Using UPET with PET-MAD-S 1.6+D3(BJ), we search for the biaxial strain in the (0001) plane at which the density of TiSnS4 (P-3m1) comes to 3.746 g/cm³ within 0.006 g/cm³. Runs can be carried out at 0, +0.8, +1.6 and +2.4 % but not in between or beyond these settings.

We start at 0 %, which gives 3.873 g/cm³. It is well established that stretching a crystal usually lowers its density. With the current value too high, the sensible next choice is +0.8 %, and it yields 3.829 g/cm³. A linear estimate through the two most recent results points to about +2.31 %. At +2.4 %, the nearest setting available, we get 3.746 g/cm³. This meets the tolerance, and the search ends here, having taken three runs in total.

The runs discussed so far are gathered below, listed in the sequence in which they were done.

| strain (%) | density (g/cm³) |
|---|---|
| 0 | 3.873 |
| 0.8 | 3.829 |
| 2.4 | 3.746 |